# Finding the strain along [0001] under uniaxial stress at which Ca2NCl (R-3m) reaches a target mean nearest-neighbour distance

Target: a mean nearest-neighbour distance of 2.5415 Å (tolerance 0.0005 Å) for Ca2NCl (R-3m), to be reached by adjusting the strain along [0001] under uniaxial stress. Method PET-OMAD-S, code UPET. Runs are possible at -3, -2, -1 and 0 % only.

At -2 %, the result is 2.5341 Å.

The current value is too low. Since stretching a crystal usually moves its atoms apart, the next run uses -1 %, which gives 2.5376 Å.

A straight line through the last two runs reaches the target at about +0.1 %. The nearest available setting is 0 %, which gives 2.5413 Å.

This is within the tolerance, and the search ends after three runs.